The target is a minimum direct gap of 3.11 eV, within 0.20 eV. There are 12 crystals of three elements to choose from. Candidates are calculated one by one, using LAK in VASP. These calculations used fixed structures. They had been relaxed earlier with r2SCAN+rVV10.

The mean atomic mass is already available for all candidates. The table gives it.

| candidate | mean atomic mass (u) |
|---|---|
| AlBN2 (P-6m2) | 16.45 |
| GePb5O8 (P-1) | 88.33 |
| PtSeS (P6_3mc) | 102.04 |
| HfPdS4 (P2/m) | 68.86 |
| HCCl2 (P2_1/c) | 20.98 |
| SiHCl2 (P2_1/c) | 25.00 |
| AlB2N3 (Fmm2) | 15.10 |
| GaBN2 (P-6m2) | 27.14 |
| HfSnO3 (R-3) | 69.04 |
| SnHCl2 (P2_1/c) | 47.65 |
| PbSb2Te4 (R-3m) | 137.30 |
| AlBN2 (P3m1) | 16.45 |

For crystals of three elements, earlier results link two properties. When the mean atomic mass is higher, the minimum direct gap is mostly smaller. The search follows this trend.

The first candidate is HfPdS4. Its minimum direct gap comes out at 0.93 eV. That is too low. So the next crystal should have a lower mean atomic mass. The choice is AlBN2 (P-6m2), with a mean atomic mass of 16.45 u. It gives 3.05 eV. This crystal meets the target of 3.11 eV. The search is complete.